Search of crystals that contain selenium for a crystal of given isotopically pure lattice thermal conductivity at 300 K

The aim is to find, among 13 crystals that contain selenium, a crystal with an isotopically pure lattice thermal conductivity at 300 K of 14.7 W/(m K), to within 0.4 W/(m K). Each candidate is calculated in turn with PET-MAD-S 1.6 in UPET. For each candidate, the transverse speed of sound is already known from earlier calculations:

\begin{tabular}{lrr}
\hline
candidate & structure & transverse speed of sound (km/s) \\
\hline
ZnHgSeS & R3m & 1.78 \\
MgZnSe2 & Pmc2\_1 & 2.28 \\
Cd6SeS5 & P3m1 & 1.74 \\
Cu2AgPSe4 & I-42m & 1.94 \\
CuGeAsSe & R3m & 2.37 \\
Zn3Cd2SeS4 & I-4m2 & 2.22 \\
MgHgSe2 & P-4m2 & 1.66 \\
GaCuSe2 & I-42d & 2.25 \\
LiGaSe2 & I-42d & 2.10 \\
Zn5Cd2Se7 & R3m & 2.10 \\
Cd3SeS2 & I-4m2 & 1.71 \\
ZnGaAgSe3 & Cm & 1.93 \\
CdHgSeS & Pmm2 & 1.47 \\
\hline
\end{tabular}

Guide for the choice: in earlier results for crystals that contain selenium, crystals with a higher transverse speed of sound have mostly had a higher isotopically pure lattice thermal conductivity at 300 K.

Starting with Cu2AgPSe4, I obtain 0.9 W/(m K).

Too low. I pick MgZnSe2, with a higher transverse speed of sound of 2.28 km/s, and get 14.6 W/(m K).

That puts it within the tolerance of the target, so this is the crystal sought, found after two runs.